**Matching a wanted density among crystals of space group Fm-3m**

Which of 14 crystals of space group Fm-3m has a density of 8.8 g/cm³, within 0.4 g/cm³? We calculate the density for one candidate at a time, with LDA in VASP 6.6.1. We already know the mean atomic mass of all candidates. Here it is.

```
candidate  mean atomic mass (u)
Ti3Ta                     81.14
Rb3Hg                    114.25
Pd3Sb                    110.25
YMg3                      40.46
MgRe3                    145.73
InW2O6                    64.28
RbK2YCl6                  46.53
Rb3Cd                     92.20
Mg                        24.30
LaH3                      35.48
Ca3Mg                     36.13
CaZn3                     59.05
ScAg3                     92.14
Cs2YTlF6                  67.31
```

For crystals of space group Fm-3m, earlier results point one way. When the mean atomic mass is higher, the density is mostly higher too. That helps decide which candidate to try.

MgRe3 comes first. It gives 16.8 g/cm³.

The result is above the target. We turn to a crystal with a lower mean atomic mass: Ti3Ta, at 81.14 u. Its result is 8.3 g/cm³.

Draw a straight line through the last two points. It reaches the target at a mean atomic mass of roughly 84.94 u. ScAg3, at 92.14 u, is the closest match left. It gives 9.0 g/cm³.

This is the crystal the search was looking for.